This protocol describes a search for the biaxial strain in the (001) plane at which the minimum optical phonon frequency of VGa (Cmcm) equals 23 cm⁻¹ within 2 cm⁻¹. All runs use PBEsol in the unnamed plane-wave code. Keep in mind that calculations are possible at -1.5, -0.75, 0 and +0.75 % and at no other settings.

Run 1 is made at −0.75 %. Result: 49 cm⁻¹. That is too high. With one run we cannot tell which way to go, so a second run is made at 0 %. It gives 38 cm⁻¹. The last two runs, joined by a straight line, point to roughly +1.02 %. At +0.75 %, the nearest setting available, the result is 23 cm⁻¹. With this, the target of 23 cm⁻¹ is met within the tolerance, and the search stops.

The table below lists every run described above, in the order in which it was made.

```
strain (%)  min. optical phonon at Γ (cm⁻¹)
−0.75                                    49
0                                        38
0.75                                     23
```